For ZnTe (wurtzite), the pressure is sought that yields a c-axis thermal expansion coefficient at 300 K of 8.16 ×10⁻⁶/K, with a tolerance of 0.20 ×10⁻⁶/K. Answers are obtained from PBEsol calculations carried out with VASP. Runs could be performed exclusively at 0, 1.5, 3 and 4.5 GPa, and no intermediate settings were considered.

At 4.5 GPa, the first result is 3.64 ×10⁻⁶/K.

A result that is too low at the outermost setting leaves only one direction open. The subsequent run therefore used 1.5 GPa, for which the value was 6.42 ×10⁻⁶/K.

A straight line through the last two runs reaches the target at approximately −0.4 GPa. The nearest available setting, 0 GPa, gives 8.18 ×10⁻⁶/K.

This falls within the tolerance, and the search is accordingly concluded.

A summary of all runs, arranged in the order in which they were made, is provided below.

\begin{tabular}{lr}
\hline
pressure (GPa) & c-axis thermal expansion coefficient at 300 K (×10⁻⁶/K) \\
\hline
4.5 & 3.64 \\
1.5 & 6.42 \\
0 & 8.18 \\
\hline
\end{tabular}